# Screening crystals that contain aluminium by minimum direct gap

To find which of 15 crystals that contain aluminium has a minimum direct gap of 4.91 eV, within 0.20 eV, we run HSE06 calculations in VASP on one candidate at a time. The structures themselves were relaxed with PBE, not with the method used for the values. Each candidate's mean atomic mass is already available:

```
candidate          structure  mean atomic mass (u)
Sc4AlInN6               Cmmm                 33.81
Al4Ga3As7                R3m                 60.11
Sc8AlInN10               P-1                 32.08
Al2Cu2Se3S                C2                 56.25
Al2CdSe4              spinel                 68.89
Sc2AlGaN4                 Cm                 30.33
GaAl3As4               P-43m                 56.29
ScAlBi2O6               Imm2                 58.59
ScAl3O6                P-3m1                 22.19
YAl2InN4                P3m1                 39.21
LaScAl2O6                R32                 33.38
Al3GaO6                   R3                 24.67
AlInSbAs                  Pm                 84.62
LaAlO3      cubic perovskite                 42.78
Y3AlN4                  R-3m                 43.72
```

Earlier results show a rule for crystals that contain aluminium: if the mean atomic mass is higher, the minimum direct gap is mostly smaller. The choice follows this rule.

The first candidate is LaScAl2O6, with a minimum direct gap of 5.61 eV. To come down, we choose LaAlO3, whose mean atomic mass is higher, at 42.78 u. Its result is 5.02 eV. This crystal meets the target within the tolerance, and the search ends after two runs.